### Finding the biaxial strain in the (0001) plane that gives WMo2N3 (P-3m1) a target volume per atom

The volume per atom of WMo2N3 (P-3m1) should come to 9.813 Å³, within 0.020 Å³. Runs with PBEsol in VASP search for the biaxial strain in the (0001) plane that gives it. Calculations can be done at -1.6, -0.8, 0, +0.8 and +1.6 % and at no other settings.

At 0 %, the first run gives 9.861 Å³. The current result is too high. This points to -0.8 %, because stretching a crystal usually gives it more volume, and the run at -0.8 % gives 9.755 Å³. The search ends without a match. Of -0.8 % and 0 %, whose results enclose the target 9.813 Å³, 0 % is closer with 9.861 Å³, but still outside tolerance. A linear estimate places the target at about -0.36 %.